## Crystals that contain tin: which one has the wanted density

The question is which of 11 crystals that contain tin has a density of 6.96 g/cm³, within 0.20 g/cm³. The density is calculated with SevenNet-l3i5 in SevenNet, one candidate at a time. The table below gives the known mean atomic mass of every candidate.

| candidate | mean atomic mass (u) |
|---|---|
| Ge3Sn (P6_3mc) | 84 |
| La3SnO (Pm-3m) | 110 |
| Ge2SnN4 (P2_1/m) | 46 |
| Mg6AlSn (P-6m2) | 36 |
| Cu3Sn (Pmmn) | 77 |
| CuPd2Sn (Heusler) | 99 |
| Ge5SnN8 (Pm) | 42 |
| CuAu3Sn4 (C2/m) | 141 |
| SiGeSn2O8 (I-4) | 39 |
| Si6GeSnO16 (Immm) | 26 |
| KSn2BiO6 (Amm2) | 58 |

Candidates are chosen with one trend in mind. In earlier results for crystals that contain tin, those with a higher mean atomic mass mostly show a higher density.

For Ge2SnN4, the first candidate, the density is 5.35 g/cm³. This lies below the target. Next is Cu3Sn, whose mean atomic mass is higher, at 77 u. Its result is 8.91 g/cm³. The last two results, joined by a straight line, suggest a mean atomic mass of about 60 u. KSn2BiO6 is nearest among those left, at 58 u. It gives 6.83 g/cm³. This crystal is the one that was searched for.